Here, 13 crystals that contain barium are candidates for a volume per atom of 13.57 Å³, with a tolerance of 0.90 Å³. Their volumes per atom are calculated singly with LDA, run in VASP, until one fits.

For each candidate, the mean atomic mass is available in advance, as shown here.

| candidate | structure | mean atomic mass (u) |
|---|---|---|
| BaLaTi2O6 | Fm-3m | 46.8 |
| BaLaAuSi3 | Amm2 | 92.9 |
| BaSb2 | P6/mmm | 127.0 |
| BaLaFe2O6 | Fm-3m | 48.4 |
| Ba2GaSbS6 | Fm-3m | 65.9 |
| BaHfH6 | C2/m | 40.2 |
| BaCaHf2O6 | Fm-3m | 63.0 |
| Ba2YTaO6 | C2/m | 64.1 |
| Ba4Bi3 | I-43d | 168.0 |
| Ba2AgAuAs2 | P-6m2 | 121.6 |
| BaSrPb2O6 | P4mm | 73.5 |
| BaCaTi2O6 | Amm2 | 36.9 |
| BaSrZrSnO6 | F-43m | 53.1 |

In crystals that contain barium, as earlier calculations show, a higher mean atomic mass mostly coincides with a larger volume per atom. The search takes this tendency as its guide.

The search starts with Ba2GaSbS6, which gives 23.16 Å³. Too high, then. Moving to a lower mean atomic mass leads to BaCaTi2O6 (36.9 u), for which the calculation returns 11.78 Å³. A linear estimate from the last two results gives a mean atomic mass of about 41.5 u. BaHfH6 is nearest among those left. Its mean atomic mass is 40.2 u, and it gives 9.10 Å³. The outcome for BaHfH6 runs against the rule of thumb and takes the value away from the target. Other factors besides the mean atomic mass must play a part, and the search continues. Since the value is too low, the next candidate should have a higher mean atomic mass. BaCaHf2O6, with 63.0 u, gives 13.58 Å³. The result identifies this crystal as the one sought, which concludes the search.